**Screening crystals of space group P-3m1 for a chosen volume per atom**

Of 13 crystals of space group P-3m1, one was sought with a volume per atom of 14.434 Å³, within 0.800 Å³. The volume per atom was calculated candidate by candidate, using r2SCAN in VASP 6.6.1.

The table gives the known mean atomic mass of every candidate.

\begin{tabular}{lr}
\hline
candidate & mean atomic mass (u) \\
\hline
K2AgI3 & 94.5 \\
Ba8S7O & 83.7 \\
ZrTaAlC & 77.8 \\
Sc2AlN3 & 26.5 \\
Zn2PbS3 & 72.4 \\
Ti4Nb2CN & 50.4 \\
Cu2Ag & 78.3 \\
K3NaCr2O8 & 26.6 \\
Ti2CN & 30.4 \\
Li2HfN2 & 44.1 \\
Hf2TaC3 & 95.7 \\
Ca2MgSe3 & 56.9 \\
AlCoCu2 & 53.3 \\
\hline
\end{tabular}

Guide for the choice: in earlier results for crystals of space group P-3m1, those with a higher mean atomic mass mostly also had a larger volume per atom.

A first calculation on Li2HfN2 gave a volume per atom of 9.828 Å³. Below target, so the search went to Ca2MgSe3, whose mean atomic mass of 56.9 u is higher. Result: 24.205 Å³. The last two results, joined by a straight line, placed the target near a mean atomic mass of 48.2 u. The nearest candidate left, Ti4Nb2CN at 50.4 u, was run next and gave 14.149 Å³. That matched the target of 14.434 Å³ within the tolerance, and the search among crystals stopped here.